# Minimum direct gap among crystals of space group P-4m2

Using PBEsol in VASP, the minimum direct gap of 12 crystals of space group P-4m2 is calculated one candidate at a time until one lies within 0.08 eV of 2.39 eV.

Earlier calculations give the mean nearest-neighbour distance for every candidate, as shown in the following table.

| candidate | mean nearest-neighbour distance (Å) |
|---|---|
| KMgScN2 | 2.30 |
| HfSn3O8 | 2.04 |
| ScAlAs2 | 2.51 |
| Al2GaIn3Sb6 | 2.71 |
| Zr2HfTiO8 | 2.03 |
| HfSnN2F2 | 2.11 |
| Al3InSb4 | 2.69 |
| ZrSO | 2.20 |
| HfSnO4 | 2.04 |
| Na2Ge2Br3Cl3 | 2.82 |
| Ga4As3P | 2.42 |
| Cs2K3NaTeO2 | 2.70 |

Since earlier results for crystals of space group P-4m2 mostly pair a larger mean nearest-neighbour distance with a smaller minimum direct gap, the candidates are chosen accordingly.

Starting with HfSn3O8, the result is 1.42 eV.

The value is too low, so we turn to Zr2HfTiO8, whose mean nearest-neighbour distance is smaller at 2.03 Å. Its result is 2.32 eV.

With a result inside the tolerance, this is the crystal sought, found after two runs.